Si (diamond): setting the strain normal to the plane with the biaxial strain in the (001) plane

At what biaxial strain in the (001) plane does the strain normal to the plane of Si (diamond) come to 0.9 %, within 0.2 %? Calculations with MEAM in LAMMPS answer this. The available settings are limited to -2, -1, +1 and +2 %.

Our first try is at -2 %, which gives 1.7 %. Our current value is too high, and a crystal that is stretched in a plane usually gets thinner across it. The search therefore moves to -1 %, which gives 0.8 %. This lies within the tolerance around the target of 0.9 %, and the search stops after two runs.